The aim is to find the biaxial strain in the (0001) plane that gives Ta2Nb2CN3 (P-6m2) a mean nearest-neighbour distance of 2.2145 Å, to within 0.0003 Å. Runs with PBE in VASP 6.6.1 settle the question. Runs are available only at the following settings: -0.8, 0, +0.8 and +1.6 %.

A first run at 0 % yields 2.2105 Å.
The value so far is too low. Since stretching a crystal usually moves its atoms apart, the next setting to try is +1.6 %, and it gives 2.2151 Å.
Since the target falls between the values at 0 % and +1.6 %, +0.8 % is tried next. The result is 2.2144 Å.
This result is close enough to the target of 2.2145 Å, and the search stops after three runs.
By interpolation between the runs, 2.2145 Å exactly corresponds to about +0.914 %.